**Search for the biaxial strain in the (0001) plane that gives Mo2TeSeS2 (P3m1) the wanted minimum direct gap**

Calculations with HSE06 (PySCF 2.15.1) were used to establish which biaxial strain in the (0001) plane brings the minimum direct gap of Mo2TeSeS2 (P3m1) to 1.1 eV, with a tolerance of 0.1 eV. The geometries used here come from an earlier relaxation with PBE+D3(BJ). Only the settings -2.4, -1.2, 0 and +1.2 % were accessible in the calculations.

Starting at 0 %, the calculation yields 0.7 eV. This is below the target, and since a single run does not show which direction to take, a second run follows at -2.4 %, giving 1.1 eV. The result meets the target of 1.1 eV within the tolerance, which ends the search.